At which biaxial strain in the (0001) plane does the density of VAl (WC type) come to 4.273 g/cm³, within 0.020 g/cm³? Calculations with PBEsol in Quantum ESPRESSO answer this. Runs are available only at the following settings: 0, +1.5, +3 and +4.5 %.

Starting at +3 %, the calculation gives 4.378 g/cm³. So far the result is too high. It is known that stretching a crystal usually lowers its density, which points the search toward +4.5 %. That run gives 4.281 g/cm³. This meets the target: +4.5 %, with 4.281 g/cm³.